To pin down the biaxial strain in the (001) plane at which In2SeS2 (Cc) had a density of 5.39 g/cm³, within 0.01 g/cm³, a series of PET-MAD-S 1.6 runs was made in UPET. Only a fixed set of settings was available for the simulations: -4.5, -3, -1.5 and 0 %.

The search began at 0 %, which gave 5.29 g/cm³.

The value so far was too low. Since stretching a crystal usually lowers its density, the next run used -1.5 %, which gave 5.38 g/cm³.

That was close enough to 5.39 g/cm³, and the search ended after two runs.